**Density of InSe (R3m) as a function of biaxial strain in the (10-10) plane**

This section describes a search for the biaxial strain in the (10-10) plane that brings the density of InSe (R3m) to 5.337 g/cm³, within a tolerance of 0.020 g/cm³. All runs used r2SCAN+D3(BJ) in VASP 6.6.1. Only the settings -2.4, -1.2, 0, +1.2 and +2.4 % are accessible in these calculations.

The first run, at 0 %, gives 5.442 g/cm³. At this point the value is too high. It is known that stretching a crystal usually lowers its density. Following this, we chose +2.4 %, which gives 5.249 g/cm³. Fitting a straight line to the last two points gives an estimate of about +1.3 %. The next run is at the nearest available setting, +1.2 %, and gives 5.345 g/cm³. This value is close enough to the target of 5.337 g/cm³, and no further runs are needed.